## Finding the share of S replaced by Se that gives Cr3Ag2TeS6 (P-62m) a chosen lattice parameter c

Our task is to find the share of S replaced by Se that brings the lattice parameter c of Cr3Ag2TeS6 (P-62m) to 8.3530 Å, within 0.0200 Å. Each trial is a calculation with PBEsol, run in GPAW 26.7.0. The choice is restricted. Runs are possible at 0, 16.7, 66.7, 83.3 and 100 %, and not at values in between.

We start at 66.7 %. The result is 8.2105 Å. Too low. Since one run gives no direction, the next run is at 100 %, and it yields 8.4224 Å. Following the straight line through the last two runs leads to about 89 %. So the next run is at 83.3 %, which yields 8.3642 Å. That is close enough to 8.3530 Å, and we can stop here.